Using PBE in GPAW, we calculate the ionisation energy of 12 films that contain germanium one at a time until one reaches 5.027 eV, within 0.050 eV. As a starting point, the following table gives the band gap of each candidate, taken from earlier calculations.

```
candidate          crystal structure                    film  band gap (eV)
GeSe2(110)                     I-42d                   8.6 Å           1.49
SiGe2Sn(110)                   I-42d         8.4 Å, H-capped           1.02
SiGe5(100)                     I-4m2         6.1 Å, H-capped           1.27
SrCdGeTe4(100)                 P-42m                  12.6 Å           0.61
SiGe2Sn3C6(010)                   Cm                  10.2 Å           0.57
Ge3C(11-20)                        –  7 Å, Ge at the surface           0.20
Ge2SnTe2Se(11-20)               P3m1                   6.3 Å           0.61
CdGeAs2(110)                   I-42d                   4.3 Å           0.93
ZnGeSeC(11-20)                   R3m                   3.5 Å           1.58
CsGeBr3(11-20)                   R3m                   4.0 Å           2.94
Si2Ge(100)                     I-4m2         3.9 Å, H-capped           2.08
GeSn2C(11-20)                    R3m                   6.0 Å           0.17
```

Earlier results for films that contain germanium show that those with a larger band gap mostly have a higher ionisation energy. This trend guides the choice among the candidates. We begin with SrCdGeTe4(100), for which the calculation gives 5.414 eV. This is too high, so a crystal with a smaller band gap is chosen next: GeSn2C(11-20), with a band gap of 0.17 eV. It gives 4.348 eV. Drawing a straight line through the two most recent results, the target corresponds to a band gap of roughly 0.45 eV. Of the candidates left, SiGe2Sn3C6(010) (0.57 eV) is nearest, and its result is 5.041 eV. The search thus ends with this crystal, which matches the target of 5.027 eV within the tolerance. In total it took three runs.